Looking for the right longitudinal speed of sound among crystals that contain carbon

The question is which of 12 crystals that contain carbon reaches a longitudinal speed of sound of 5.89 km/s, give or take 0.10 km/s. Each candidate gets its own PET-MAD-S 1.6 calculation in UPET 0.3.1.

Earlier calculations give us the volume per atom for each candidate, listed here:

| candidate | volume per atom (Å³) |
|---|---|
| Ti2W3CN4 (P3m1) | 10.035 |
| Si4GeC5 (P3m1) | 10.666 |
| Si6Ge4SnPbC4 (Pm) | 16.765 |
| Ta3MoC4 (Pmmm) | 10.903 |
| GeSn3C2 (Cmc2_1) | 19.471 |
| NbVSiC (R3m) | 12.758 |
| Si2Ge2SnC (Cm) | 18.727 |
| Zr2Nb3C2N3 (I4mm) | 11.642 |
| Si5C (P3m1) | 16.662 |
| Zr3Hf3CN5 (P2/m) | 12.056 |
| NbRuMoC (P-6m2) | 13.267 |
| V2WCN2 (P3m1) | 9.261 |

In crystals that contain carbon, the trend from earlier results is that the longitudinal speed of sound is mostly lower where the volume per atom is larger. We'll let that guide the choice. We start with GeSn3C2, and its longitudinal speed of sound comes out at 5.03 km/s. Too low. Next is Si6Ge4SnPbC4, whose volume per atom is smaller at 16.765 Å³, and it gives 5.83 km/s. That matches the target of 5.89 km/s within the tolerance, so this crystal is the one we wanted.